The question considered here is at which share of Ti replaced by W the lattice parameter b of Ti3VO8 (Cm) reaches 3.809 Å, to within 0.010 Å. It is answered by calculations with PBEsol in the unnamed code. The available settings are restricted to 0, 33.3, 66.7 and 100 %, and no intermediate values can be computed.

At 66.7 %, the starting point, the result is 3.859 Å. As the result is too high and its dependence on the setting is not yet known, a second run is carried out at 0 %. The value obtained is 3.718 Å. A linear estimate from the last two results places the target near 43 %. The run is therefore made at 33.3 %, the closest setting available, and yields 3.815 Å. This value lies within the tolerance, so no further runs are needed.

The runs described above are listed below in the order in which they were carried out.

| share replaced (%) | b (Å) |
|---|---|
| 66.7 | 3.859 |
| 0 | 3.718 |
| 33.3 | 3.815 |